**Screening crystals of space group P4/mmm that contain nitrogen for a chosen value of density of states near the Fermi level**

The question is which of 12 crystals of space group P4/mmm that contain nitrogen has a density of states near the Fermi level of 0.20 states/eV per atom to within 0.02 states/eV per atom. The density of states near the Fermi level is obtained candidate by candidate from PBE calculations in CP2K. The geometries were taken from an earlier relaxation with PBEsol, a method different from the one used here. The mean atomic mass is already known for every candidate and is listed below:

| candidate | mean atomic mass (u) |
|---|---|
| NbVN2 | 43 |
| Cd3BN3 | 56 |
| Nb2CN | 53 |
| SrCoNO2 | 39 |
| ZrHfCN | 74 |
| YMo4N5 | 54 |
| TiCrN2 | 32 |
| Hf2CN | 96 |
| ZrTiN2 | 42 |
| Ti2NbMoN4 | 43 |
| Au4BN2Cl | 108 |
| Ti2CN | 30 |

For crystals of space group P4/mmm that contain nitrogen, earlier results indicate that the mean atomic mass and the density of states near the Fermi level mostly move in opposite directions, with a higher mean atomic mass going with a lower density of states near the Fermi level. We let this guide the search.

The first candidate is ZrHfCN, whose density of states near the Fermi level comes out at 0.23 states/eV per atom. That is too high, so the next candidate should have a higher mean atomic mass: Hf2CN, with 96 u, which gives 0.21 states/eV per atom. This crystal satisfies the target of 0.20 states/eV per atom, which ends the search.